## Screening crystals of space group P4/nmm by maximum zone-centre phonon frequency without LO shift

The question was which of 11 crystals of space group P4/nmm has a maximum zone-centre phonon frequency without LO shift of 364.2 cm⁻¹, within 10.0 cm⁻¹. The maximum zone-centre phonon frequency without LO shift had to be calculated with LDA in Quantum ESPRESSO 7.5 for one candidate at a time. Each candidate's mean atomic mass, known in advance, is given below:

| candidate | mean atomic mass (u) |
|---|---|
| KMgSb | 61.72 |
| BaAgTeF | 97.95 |
| LiHO | 7.98 |
| LaClO | 63.45 |
| BaLiTeF | 72.72 |
| BaCuTeF | 86.87 |
| YClO | 46.79 |
| BaAuTeF | 120.22 |
| CaClF | 31.51 |
| BaCuSeF | 74.71 |
| ZrSiS | 50.46 |

Among crystals of space group P4/nmm, a higher mean atomic mass has mostly gone together with a lower maximum zone-centre phonon frequency without LO shift in earlier results, and this guided the search.

The first candidate was KMgSb, for which the maximum zone-centre phonon frequency without LO shift came out as 269.1 cm⁻¹. The result being too low, the next candidate was ZrSiS, which has a lower mean atomic mass (50.46 u). It gave 367.9 cm⁻¹. The target is met by ZrSiS, at 367.9 cm⁻¹, after two runs in all.